Goal: find, among 10 crystals that contain hafnium, a crystal whose volume per atom is within 0.2 Å³ of 12.8 Å³. The volume per atom of each candidate is calculated separately with MACE-MPA-0 in MACE 0.3.16.

The mean atomic mass of each candidate is already known and listed below.

```
candidate      structure  mean atomic mass (u)
MgHfAl2O6         P4/mmm                  35.3
Ba2Hf4SnPbO12       Pmm2                  75.3
HfTaN             Pmn2_1                 124.5
HfTiVN3             I4mm                  53.2
HfNb3N4           I4/mmm                  64.2
Zr3HfN4            P-3m1                  63.5
Hf3As2S3           P-62m                  97.7
HfTa2SiC2           P3m1                  98.7
ZrHf2TiO8           C222                  52.0
LaHfNO2             Pmma                  72.7
```

The search draws on a trend seen earlier for crystals that contain hafnium: a higher mean atomic mass mostly comes with a larger volume per atom. First, HfTiVN3 is calculated. Its volume per atom is 10.2 Å³. Too low. Next is Ba2Hf4SnPbO12, whose mean atomic mass is higher at 75.3 u. Result: 14.8 Å³. A straight line through the last two results puts the target at a mean atomic mass of about 65.7 u. Of the remaining crystals, HfNb3N4 comes nearest (64.2 u) and gives 11.2 Å³. Joining the last two results by a straight line gives a mean atomic mass of roughly 69.1 u. Among those left, LaHfNO2 is nearest at 72.7 u. It yields 14.1 Å³. No untried candidate has a mean atomic mass between 64.2 u and 72.7 u, the range that the results and the search rule point to. The search therefore ends without a result after four runs. The closest computed value was LaHfNO2's, 14.1 Å³.